# Which of the crystals that contain boron has the wanted band gap

Out of 11 crystals that contain boron, we want the one with a band gap of 2.9 eV, within 0.1 eV. Calculations use HSE06@PBE in GPAW 26.7.0 and treat one candidate at a time. Before the calculations, all structures were relaxed with a different method, PBE.

The table lists the mean atomic mass of the candidates, which is known in advance.

\begin{tabular}{lrr}
\hline
candidate & structure & mean atomic mass (u) \\
\hline
GaInBN3 & P3m1 & 40 \\
BC2N & P222\_1 & 12 \\
GaBPN & R3m & 31 \\
NaBS2 & R3m & 24 \\
GaB2As3 & Imm2 & 53 \\
AlIn2BN4 & Cm & 40 \\
B2SbP & P3m1 & 44 \\
AlIn3B2N6 & P31m & 40 \\
Al5Ga2BN8 & P3m1 & 25 \\
MgB2C2 & P-3m1 & 14 \\
B6Sb & R-3m & 27 \\
\hline
\end{tabular}

In earlier work on crystals that contain boron, crystals with a higher mean atomic mass mostly had a smaller band gap. We rely on this trend, within crystals that contain boron, to pick the next candidate. Our first candidate, GaB2As3, gives 1.2 eV. As the value falls short of the target, the next candidate is chosen with a lower mean atomic mass. This is GaBPN (31 u), which yields 1.5 eV. The result is below target, so MgB2C2, with a lower mean atomic mass of 14 u, is next. It gives 2.8 eV. We have found the crystal we were looking for, after three runs.